Screening crystals that contain indium for their minimum optical phonon frequency

Among 10 crystals that contain indium, which one has a minimum optical phonon frequency of 61.38 cm⁻¹ to within 3.00 cm⁻¹? We calculate the minimum optical phonon frequency with PET-OMat-S in UPET, taking one candidate at a time.

The table below lists the bulk modulus of each candidate, as known from earlier calculations.

```
candidate   structure  bulk modulus (GPa)
NaInS2           R-3m               46.60
Al2In3AsP4        R3m               63.96
Ga5InAs2P4         Cm               65.57
Sc5AlInN7          Cm              190.26
GaInBiAs          R3m               40.74
Mg2InAu          Pmm2               53.85
AlGaInN3         P2_1              157.21
InAg2Au        P4/mmm               84.96
Sr4In2PN         Amm2               28.54
NaLiIn2Se4     C222_1               24.79
```

To guide the choice, we rely on earlier results for crystals that contain indium: in these, a higher bulk modulus is mostly found together with a higher minimum optical phonon frequency.

The search opens with GaInBiAs, which gives 34.22 cm⁻¹.

To raise the value, the next candidate is InAg2Au, with a higher bulk modulus, namely 84.96 GPa. Its result is 61.58 cm⁻¹.

Since the result falls within the tolerance, the search ends with this crystal.